Screening crystals that contain hafnium for a given maximum atomic spin moment

Which of 13 crystals that contain hafnium has a maximum atomic spin moment of 1.05 μB, within 0.02 μB? I calculate the maximum atomic spin moment one candidate at a time with PBE+D3(BJ) in GPAW. The table below lists the density of states near the Fermi level of every candidate, taken from earlier calculations.

```
candidate  structure  DOS within 0.2 eV of the Fermi level (states/eV per atom)
HfTaVTe6        P3m1                                                      0.611
HfVTe2Se2         Pm                                                      0.477
HfVSe3S           Pm                                                      0.450
HfVSnTe6        P3m1                                                      0.589
Hf2VS6          C2/m                                                      0.477
HfNbVS6         P3m1                                                      0.386
ZrHfVTe6          Cm                                                      0.586
HfTaVS6         P3m1                                                      0.353
Hf2MoS6         C2/m                                                      0.492
HfVTe4          P2/m                                                      0.492
Hf2VSe2S4         Cm                                                      0.477
HfTiVTe6        P3m1                                                      0.517
HfTaVSe6        P3m1                                                      0.455
```

Earlier results for crystals that contain hafnium show that those with a higher density of states near the Fermi level mostly have a larger maximum atomic spin moment. I use this to guide the choice.

Starting with Hf2VSe2S4, I obtain 1.09 μB. Too high. I pick HfTaVSe6, with a lower density of states near the Fermi level of 0.455 states/eV per atom, and get 1.17 μB. Contrary to the rule of thumb, the result for HfTaVSe6 drifted away from the target. The density of states near the Fermi level is not the only factor. To bring the value down, the search moved to a lower density of states near the Fermi level: HfVSe3S, with 0.450 states/eV per atom, gave 1.15 μB. That is too high, so I turn to a crystal with a lower density of states near the Fermi level: HfNbVS6, at 0.386 states/eV per atom. It gives 1.05 μB. That puts it within the tolerance of the target, so this is the crystal sought, found after four runs.